## A search for a target mean nearest-neighbour distance of Ga5SbAs4 (R3m) by adjusting the strain along [0001] under uniaxial stress

For Ga5SbAs4 (R3m), the strain along [0001] under uniaxial stress is varied until the mean nearest-neighbour distance reaches 2.477 Å within 0.003 Å, with each run calculated by PET-OMat-S in UPET. The choice is limited to -2.4, -1.2, 0, +1.2 and +2.4 %, because runs were possible only at these settings.

We start at 0 %, which gives 2.506 Å. Up to this point the value was too high. It is known that stretching a crystal usually moves its atoms apart, so the search moved to -2.4 % and obtained 2.479 Å. The difference from the target is within the tolerance, and the search was complete after two runs.